At which strain along [100] under uniaxial stress does the volume per atom of MnFeCo2Ni4 (Pmm2) reach 11.35 Å³, within 0.01 Å³? Calculations with MACE-MPA-0 in MACE 0.3.16 answer this. The calculations are limited to -2, -1, 0, +1 and +2 %.

The first run, at 0 %, gives 11.32 Å³. +2 % is run next, because the value is too low and stretching a crystal usually gives it more volume. It gives 11.40 Å³. From a straight line through the last two runs, the estimate is +0.7 %. The run at +1 %, nearest to it, gives 11.36 Å³. That matches 11.35 Å³ within tolerance, so the search stops here, after three runs.